Adjustment of biaxial strain in the (0001) plane for a prescribed mean nearest-neighbour distance of LaLuO3 (P3m1)

For LaLuO3 (P3m1), the biaxial strain in the (0001) plane is to be found at which the mean nearest-neighbour distance equals 2.294 Å to within 0.001 Å. The question is answered by calculations with r2SCAN, using VASP. No settings other than -2, -1, 0, +1 and +2 % were considered in the calculations.

The first run, at 0 %, gives 2.287 Å. The next run used +1 %, which gave 2.291 Å. This setting was chosen on the side indicated by physics, since stretching a crystal usually moves its atoms apart and the preceding value was too low. A linear estimate through the last two results gives about +1.8 %. The closest available setting, +2 %, is used next and yields 2.294 Å. This value lies within the tolerance, so the search was concluded after three runs.